Which of 12 crystals that contain indium has a minimum direct gap of 1.073 eV, within 0.060 eV? The minimum direct gap is calculated with PBE+D3(BJ) in VASP 6.6.1, one candidate at a time. Before these calculations, the structures had been relaxed with another method, PBE. For all candidates the mean atomic mass is known beforehand. The table below gives it.

| candidate | structure | mean atomic mass (u) |
|---|---|---|
| Al2InN3 | P-3m1 | 35.13 |
| InGaZnO4 | R3m | 44.85 |
| InCuO2 | R-3m | 52.59 |
| GaInCdO4 | R3m | 51.56 |
| MgGaInO4 | R3m | 38.98 |
| ZnAlInO4 | R3m | 38.74 |
| In2S3 | R-3c | 65.16 |
| Al2InP3 | Cmc2_1 | 43.62 |
| ZnIn4CdO8 | F-43m | 54.65 |
| Al2InP3 | P3m1 | 43.62 |
| Al2GaInP4 | Cm | 45.30 |
| AlInO3 | R-3c | 37.96 |

For crystals that contain indium, previous results suggest a simple guide: where the mean atomic mass is higher, the minimum direct gap is mostly smaller. The candidates are picked with this in mind.

The first candidate is Al2InP3 (Cmc2_1), with a minimum direct gap of 1.879 eV. The value is too high. A higher mean atomic mass should help, so ZnIn4CdO8 (54.65 u) is next. Its result is 1.077 eV. This crystal is the one that was looked for, so the search ends here.